Target for ZrHfSi2Ge4O16 (C2/m): a volume per atom of 9.65 Å³, within 0.01 Å³. I vary the biaxial strain in the (001) plane and calculate each setting with PBEsol in VASP. My calculations are restricted to -2.25, -1.5, -0.75 and 0 %, so the answer has to come from those runs.

Starting point: 0 %, giving 9.79 Å³.

Stretching a crystal usually gives it more volume. With the current value too high, that points me to −1.5 %, and the run there gives 9.65 Å³. The result matches the target of 9.65 Å³ closely enough, so I end the search.